Using PET-OMAD-S in UPET, we look for the strain along [001] under uniaxial stress at which TiO2 (P4_2/mnm) has a mean nearest-neighbour distance of 1.933 Å, give or take 0.001 Å. Only the settings -1.2, 0, +1.2 and +2.4 % can be used for runs.

We start at +1.2 % and obtain 1.951 Å.

The next run uses -1.2 %. It was chosen because the value so far is too high and because stretching a crystal usually moves its atoms apart. The result is 1.933 Å.

The result is within the tolerance, which ends the search.